A target effective hole mass among single layers

The target is an effective hole mass of 0.241 mₑ with a tolerance of 0.020 mₑ, among 13 single layers. Calculations use PBE in GPAW, one candidate at a time. All structures were taken from an earlier relaxation with PBEsol. Each candidate's minimum direct gap is already available from earlier calculations, as shown here.

| candidate | minimum direct gap (eV) |
|---|---|
| Sb2Te2S | 0.91 |
| As2S3 | 2.23 |
| Ge5SnSe3O3 | 1.79 |
| Ga3P3H2 | 1.45 |
| W2Se3S | 1.69 |
| HgSbSeS2 | 1.08 |
| Sc2Bi2Te5Se | 1.12 |
| GaIn2Sb3Se9 | 0.97 |
| NaBiCl4 | 3.05 |
| GaIn2Sb3S9 | 1.30 |
| In2Bi2Te5Se | 0.63 |
| Mo3Se2S4 | 1.71 |
| Mo2Se3S | 1.58 |

The choice follows a trend from earlier results for single layers: where the minimum direct gap is larger, the effective hole mass is mostly larger as well.

The first candidate is Mo2Se3S, with an effective hole mass of 0.651 mₑ.

The last result is above the target, so Sc2Bi2Te5Se follows, whose minimum direct gap of 1.12 eV is smaller. It yields 0.287 mₑ.

The last two results, joined by a straight line, point to a minimum direct gap of roughly 1.06 eV. Among those left, HgSbSeS2 is closest at 1.08 eV, and its result is 0.492 mₑ.

Contrary to what its minimum direct gap suggests, the value for HgSbSeS2 moved away from the target. Factors other than the minimum direct gap matter, and the search goes on. Since the value exceeds the target, we pick Sb2Te2S, with a smaller minimum direct gap of 0.91 eV. Its result is 0.337 mₑ.

To bring the value down, the next choice has a smaller minimum direct gap: In2Bi2Te5Se, with 0.63 eV, giving 0.244 mₑ.

That matches the target of 0.241 mₑ, and the search among the crystals stops here.